# How to find the share of Pb replaced by Sn that gives PbF2 (fluorite) a wanted mean nearest-neighbour distance

We want to find the share of Pb replaced by Sn at which PbF2 (fluorite) has a mean nearest-neighbour distance of 2.513 Å, allowing 0.003 Å either way. Each run is a calculation with PET-MAD-S 1.6 in UPET 0.3.1. Runs are available at 0, 25, 50, 75 and 100 % and at no other settings.

We start at 50 % and get 2.531 Å. Since the value is too high and one run gives no direction, we probe at 0 %. This gives 2.567 Å. The straight line through our last two points crosses the target near 75 %. Running at 75 %, the closest setting, gives 2.524 Å. A straight line through the last two runs reaches the target at about 94 %. The nearest available setting is 100 %, which gives 2.515 Å. This lies within the tolerance, so we are done.

For reference, here are all the runs from this section, in the order they were carried out.

```
share replaced (%)  mean nearest-neighbour distance (Å)
50                                                2.531
0                                                 2.567
75                                                2.524
100                                               2.515
```